To find, among 8 films with (11-20) faces that contain arsenic, the one with an ionisation energy of 5.08 eV, within 0.03 eV, I calculated the candidates one by one using PBEsol in VASP 6.6.1.

The following table gives the mean nearest-neighbour distance of all the candidates, as found in earlier calculations.

```
candidate          crystal structure    film  mean nearest-neighbour distance (Å)
KSr2AsI2(11-20)                P-6m2   4.5 Å                                 3.14
GaInAs2(11-20)                   R3m   4.2 Å                                 2.45
Al5As2P3(11-20)                  R3m   7.9 Å                                 2.37
AlGa2SbAs2(11-20)               P3m1   6.2 Å                                 2.49
AsP(11-20)                       R3m   5.4 Å                                 2.28
AlGa4As3P2(11-20)                R3m   7.9 Å                                 2.38
Mg2AsCl(11-20)                   R3m  10.9 Å                                 2.57
AlIn2Sb2As(11-20)               P3m1  11.1 Å                                 2.63
```

In earlier results for films with (11-20) faces that contain arsenic, the ones with a larger mean nearest-neighbour distance mostly have a lower ionisation energy, so I picked candidates with that in mind.

To begin with I took AlIn2Sb2As(11-20), which gave 4.80 eV. Being too low, the result pointed to a crystal with a smaller mean nearest-neighbour distance. That was AlGa2SbAs2(11-20), at 2.49 Å, with a result of 4.99 eV. From a straight line through the last two results I estimated a mean nearest-neighbour distance of about 2.42 Å, and GaInAs2(11-20), at 2.45 Å, was the closest one still untried. Its result was 5.19 eV. We have now finished three runs without finding a suitable crystal. Taken together, the search rule and the results suggest a mean nearest-neighbour distance somewhere between 2.45 Å and 2.49 Å, with 5.08 eV as the value we were after, but there is no candidate left to try in that range. For reference, the closest value came from AlGa2SbAs2(11-20), which gave 4.99 eV.